Question: which pressure gives ZrSe2 (CdI2 type) a density of 6.00 g/cm³, to within 0.01 g/cm³? Runs with GPAW at the PBE+D3(BJ) level settle it. Runs are available only at 0, 0.5, 1 and 2 GPa.

The first run, at 0 GPa, gives 5.70 g/cm³. So far the result is too low, and pressure raises the density. The search therefore moves to 0.5 GPa, with 5.78 g/cm³. A straight line through the last two runs reaches the target near 1.87 GPa. The nearest available setting, 2 GPa, gives 6.00 g/cm³. That matches 6.00 g/cm³ within tolerance, so the search stops here, after three runs.

The table lists every run above in order.

```
pressure (GPa)  density (g/cm³)
0                          5.70
0.5                        5.78
2                          6.00
```